The minimum direct gap is to be 2.084 eV, within 0.100 eV, for one of 12 crystals of space group P-4m2. Candidates are calculated singly with G0W0@LDA, using ABINIT. All structures were first relaxed using PBE.

For every candidate the mean atomic mass is known in advance:

```
candidate  mean atomic mass (u)
ZrHfSe4                   97.60
Cd2SeS                    83.96
AlInP2                    50.94
ScNbO4                    33.64
ZrGeO4                    37.98
InAlSb2                   96.33
SiPbC2                    64.83
Zn2SeS                    60.45
ScTaO4                    48.32
YNbO4                     40.97
GaAlP2                    39.66
Si3Sn                     50.74
```

For crystals of space group P-4m2, earlier results show the minimum direct gap is mostly smaller where the mean atomic mass is higher. That points the way.

1. Candidate 1 is ScTaO4, with a minimum direct gap of 4.382 eV.
2. The result is too high, so a crystal with a higher mean atomic mass comes next: InAlSb2, with a mean atomic mass of 96.33 u. It gives 0.728 eV.
3. A straight line through the last two results puts the target at a mean atomic mass of about 78.51 u. Of those left, Cd2SeS is nearest (83.96 u) and gives 1.322 eV.
4. Linearly, the target corresponds to a mean atomic mass of about 68.09 u. Among the remaining crystals, SiPbC2, with 64.83 u, is nearest. It gives 1.500 eV.
5. Too low, so AlInP2 is tried next, with its lower mean atomic mass of 50.94 u. Result: 2.181 eV.

That matches the target within the tolerance, and the search is complete after five runs.